The aim is a volume per atom of 18.9 Å³ for ZnS (P6_3mc), within 0.1 Å³, and the pressure needed for it is determined by calculation (r2SCAN, the unnamed code). The choice of setting is confined to 0, 1.5, 3 and 4.5 GPa, as runs cannot be performed anywhere else.

A first run was made at 0 GPa, giving 19.6 Å³. With the value so far being too high, the search is moved towards 3 GPa, because pressure lowers the volume per atom. This run gives 18.9 Å³. As the target is reached within the tolerance, the search is stopped. Two runs were made in all.